The question for WS3 (P6/mmm) is at which pressure its lattice parameter a reaches 8.9475 Å, within 0.0100 Å. We answer it with PBEsol calculations in VASP. The calculations can only be run at the following settings: 0, 2, 4 and 6 GPa.

Our first run is at 0 GPa. It gives 9.0275 Å. As pressure usually shortens the lattice parameters, and the present value is too high, the search moves towards 2 GPa. With this setting we obtain 8.9467 Å. The result therefore meets the target of 8.9475 Å within the tolerance, and we end the search.